**Screening of films that contain phosphorus for a target ionisation energy**

Among 13 films that contain phosphorus, a crystal with an ionisation energy of 5.59 eV, within 0.08 eV, is sought. Candidates are calculated one after the other with PBE in Quantum ESPRESSO. The following table lists the mean nearest-neighbour distance of the candidates, taken from earlier calculations.

\begin{tabular}{lrrr}
\hline
candidate & crystal structure & film & mean nearest-neighbour distance (Å) \\
\hline
AlInP2(11-20) & R3m & 4.0 Å & 2.365 \\
Al5SbAs3P(010) & Imm2 & 4.1 Å & 2.413 \\
CaGa2P2(11-20) & P6\_3/mmc & 3.9 Å & 2.405 \\
K3GaP2(110) & C2/c & 14.6 Å & 2.717 \\
In2AsP(11-20) & R3m & 6.4 Å & 2.590 \\
Al2InP3(100) & Cmc2\_1 & 12.0 Å & 2.384 \\
GaP(110) & zinc blende & 3.9 Å & 2.308 \\
Al3Ga2As3P2(100) & Imm2 & 6.0 Å & 2.400 \\
AlIn4As2P3(11-20) & R3m & 6.3 Å & 2.520 \\
Al4AsP3(11-20) & R3m & 9.8 Å & 2.369 \\
In6BiSb2AsP2(100) & – & 9 Å, Bi at the surface & 2.669 \\
Al2In2P3N(11-20) & – & 8 Å, N at the surface & 2.184 \\
GaInAsP(010) & Cm & 8.3 Å & 2.446 \\
\hline
\end{tabular}

For films that contain phosphorus, it is known from earlier results that a larger mean nearest-neighbour distance mostly goes with a lower ionisation energy. Candidates are chosen with this in mind.

A first calculation was made for Al5SbAs3P(010), giving 5.03 eV. Since the result was too low, GaP(110) was chosen next for its smaller mean nearest-neighbour distance of 2.308 Å. A value of 5.60 eV was obtained. The target of 5.59 eV is met by this crystal, so the search is ended here.